For Mn3RhN (Pm-3m) we set out to find the pressure at which its density reaches 9.089 g/cm³, within 0.020 g/cm³, by calculation with PBE+rVV10L in VASP. The calculations could only be carried out at 0, 3, 6 and 12 GPa, so the answer has to be read from these settings.

A first run at 0 GPa yielded 8.919 g/cm³. Since pressure raises the density, and the value found so far was too low, the search shifted to 6 GPa, where the result was 9.092 g/cm³. That is close enough to the target of 9.089 g/cm³, and no further runs were needed. Interpolating between the runs, we estimate that exactly 9.089 g/cm³ would be reached at about 5.90 GPa.